**A chosen mean nearest-neighbour distance for MnNi2Pt (Pmm2), reached by varying the biaxial strain in the (010) plane**

We look for the biaxial strain in the (010) plane that brings the mean nearest-neighbour distance of MnNi2Pt (Pmm2) to 2.514 Å (tolerance 0.003 Å), calculating with PBE in the unnamed plane-wave code. Keep in mind that runs are restricted to -2.4, -1.6, -0.8 and 0 %.

At 0 %, the result is 2.556 Å. So far the result is too high. We know that stretching a crystal usually moves its atoms apart. That points to -1.6 %, which gives 2.514 Å. That matches 2.514 Å within the tolerance, so no more runs are needed.